The aim of this series is to determine at which biaxial strain in the (11-20) plane the volume per atom of Nb5VN6 (P-6m2) reaches 10.54 Å³, within 0.03 Å³. Calculations with PBE in VASP are used to answer this. Calculations can be carried out only at the following settings: -2, -1, 0, +1 and +2 %.

The initial run was made at 0 % and produced 10.40 Å³. The value obtained so far is too low. Since stretching a crystal usually gives it more volume, the next run was made at +1 %, which gives 10.54 Å³. This value agrees with the target of 10.54 Å³ within the tolerance, and the search ends here.